## Searching among crystals that contain tin for a given Young's modulus

In this exercise, the Young's modulus of 9 crystals that contain tin is calculated candidate by candidate with PET-OMAD-S in UPET 0.3.1, until one is found at 92 GPa within 2 GPa. Earlier calculations provide the volume per atom for every candidate. These values are collected below.

```
candidate     structure  volume per atom (Å³)
Ni2AgSn         Heusler                14.043
Na2CdSnTe4        I-42m                29.663
AuPdSn           I4/mmm                18.444
Ge3Sn2Te2Se3        R3m                25.365
Mg4SnN4           P-43m                13.117
SnN3               R-3m                10.730
SiGeSn2            C2/m                27.561
Si7Ge3Sn4           R3m                24.222
SiGe2Sn2Pb3        Fmm2                31.775
```

For crystals that contain tin, earlier results indicate that the Young's modulus is mostly lower where the volume per atom is larger. The choice of candidate is guided accordingly.

The search starts at SnN3, whose calculated Young's modulus is 104 GPa. The result exceeds the target. We therefore turn to Ni2AgSn, whose volume per atom is larger at 14.043 Å³, and obtain 92 GPa. This crystal is therefore the one sought, and the search ends here.